### A screen of crystals that contain copper for a given Debye temperature

We search among 15 crystals that contain copper for one with a Debye temperature of 145 K. A difference of 9 K is allowed. Each candidate is calculated in turn with SevenNet-0 in SevenNet. The table gives the known mean atomic mass of each candidate.

```
candidate            mean atomic mass (u)
In2CuAu (Cmmm)                        123
Li4CuAgAu2O4 (Fmm2)                    55
CoCu3 (Cmmm)                           62
Cu3AgPt (R3m)                          99
Hf2AlCu (P3m1)                        112
Al2CuPSe2 (I-4m2)                      51
Al2CuIrRu2 (P4/mmm)                    85
Cu5Au5Sn2 (P2)                        128
CdCu2SiO4 (Pmn2_1)                     41
NiCu2Ag (P2)                           73
Al8NiCuIr2 (C222)                      60
GaIn2Cu3Se6 (P-4m2)                    80
NiCuRh (P3m1)                          75
Ti2CuAg (P3m1)                         67
Mg5CuO6 (C2/m)                         23
```

For crystals that contain copper, earlier results link mean atomic mass and Debye temperature. Where the mean atomic mass is higher, the Debye temperature is mostly lower. This helps us pick candidates. The search begins with Al2CuPSe2, which gives 298 K. The result is too high. A crystal with a higher mean atomic mass should help. We choose Al2CuIrRu2, at 85 u, and get 305 K. The result for Al2CuIrRu2 moved away from the target, against the rule of thumb. So the mean atomic mass is not all that counts. We continue the search. Since the result is too high, we moved to a higher mean atomic mass and calculated In2CuAu (123 u), obtaining 145 K. So this is the crystal we were looking for.